The aim is to find the share of As replaced by Bi at which the mean nearest-neighbour distance of InAs (zinc blende) reaches 2.79 Å, within 0.01 Å. This is determined from r2SCAN calculations in the unnamed plane-wave code. The available settings are limited to 0, 25, 50, 75 and 100 %.

Starting at 50 %, the result is 2.74 Å. This is below the target, and one run does not show which direction raises it, so a second run is made at 0 %. It gives 2.65 Å. A straight line through the last two runs reaches the target at about 78 %. The nearest available setting is 75 %, which gives 2.79 Å. This run is within the tolerance. No further settings are tried.